# Adjustment of shear strain between [010] and [100] to set the band gap of SnO2 (Pbcn)

Question: at which shear strain between [010] and [100] does the band gap of SnO2 (Pbcn) reach 1.98 eV, within 0.01 eV? The answer is obtained from r2SCAN calculations in the unnamed plane-wave code. Calculations are available only at 0, +1.8, +3.6 and +5.4 %.

The first run, at 0 %, gives 2.07 eV. The value from the first run, taken at the outermost setting, was too high. This left one side of the range open, and +1.8 % was tried next, with the result 2.06 eV.

The value moved toward the target without reaching it, so the setting is taken further, to +3.6 %. Result: 2.02 eV. A straight line through the last two results puts the target near +5.4 %. At +5.4 %, the nearest setting available, the value is 1.97 eV. This meets the target within the tolerance. No further runs were made.